# Searching crystals of space group I-42d for a target density

This part records a search among 13 crystals of space group I-42d for a density of 7.72 g/cm³, within 0.10 g/cm³. Each candidate was calculated on its own with SevenNet-0 in SevenNet.

The table below gives the known mean atomic mass of every candidate.

| candidate | mean atomic mass (u) |
|---|---|
| LiInTe2 | 94.24 |
| CdSiBi2 | 139.61 |
| Sn3Sb | 119.47 |
| ZnSnP2 | 61.51 |
| LiGaTe2 | 82.97 |
| BeSnP2 | 47.42 |
| Sn3Bi | 141.28 |
| CdSiAs2 | 72.58 |
| ZnGeAs2 | 71.96 |
| InAgSe2 | 95.16 |
| ZnGeP2 | 49.99 |
| ZnSiP2 | 38.85 |
| LiAlTe2 | 72.28 |

For crystals of space group I-42d, the earlier data suggest a pattern: the mean atomic mass and the density mostly rise together. So when I needed a higher density, I looked at candidates with a higher mean atomic mass.

First I calculated ZnSnP2 and got 4.38 g/cm³.

To bring the value up, I turned to a crystal with a higher mean atomic mass. That was Sn3Bi, at 141.28 u, which gave 7.76 g/cm³.

The value is close enough to 7.72 g/cm³, so this crystal is the one I wanted, found after two runs.